### Finding the biaxial strain in the (001) plane at which Al4SnO8 (C2/m) reaches a target in-plane stress

Using SevenNet at the SevenNet-0 level, I search for the biaxial strain in the (001) plane that brings the in-plane stress of Al4SnO8 (C2/m) to -4.502 GPa, with a tolerance of 0.500 GPa. Only the settings -1.5, -0.75, +0.75 and +1.5 % could be computed, so the answer has to be chosen from among them.

The initial run at -0.75 % gives a value of -2.426 GPa. At this point my result was too high. It is known that more stretching needs more tensile stress, so the next setting I chose was -1.5 %, and it yielded -4.830 GPa. This is close enough to -4.502 GPa to meet the tolerance, and I stopped there. By interpolation between the runs, a value of exactly -4.502 GPa corresponds to roughly -1.398 %.